### Tuning the band gap of Mn2PCl (R-3m) by pressure

The task is to find the pressure for which the band gap of Mn2PCl (R-3m) equals 0.731 eV, allowing 0.010 eV. Runs are done with PBE in GPAW. We are restricted to 0, 1.5, 3, 4.5 and 6 GPa. Any other setting cannot be run.

First run at 0 GPa: 0.801 eV.

An end setting was used first and its value is too high. Only one side is left to search, and 3 GPa comes next, with 0.663 eV.

Drawing a straight line through the last two points puts the target near 1.5 GPa. The closest setting on offer is 1.5 GPa. Result: 0.731 eV.

Inside the tolerance, so search finished. Total: three runs.

The runs, tabulated in the order they were performed:

```
pressure (GPa)  band gap (eV)
0                       0.801
3                       0.663
1.5                     0.731
```